**What biaxial strain in the (001) plane brings Cu3Ag3Sn2 (Pmm2) to the wanted strain normal to the plane**

At which biaxial strain in the (001) plane does the strain normal to the plane of Cu3Ag3Sn2 (Pmm2) reach −1.28 %, within 0.30 %? Calculations with PBEsol in VASP answer this. We are restricted to runs at -2, -1, +1 and +2 %.

At −1 %, the first calculation gives 1.47 %. It is known that a crystal that is stretched in a plane usually gets thinner across it. Since the value so far is too high, this points the search toward +2 %, and that setting gives −2.63 %.

From a straight line through the two latest points, the target should be near +1.0 %. At +1 %, the nearest possible setting, we get −1.42 %. That result is close enough to −1.28 %, and the search stops after three runs.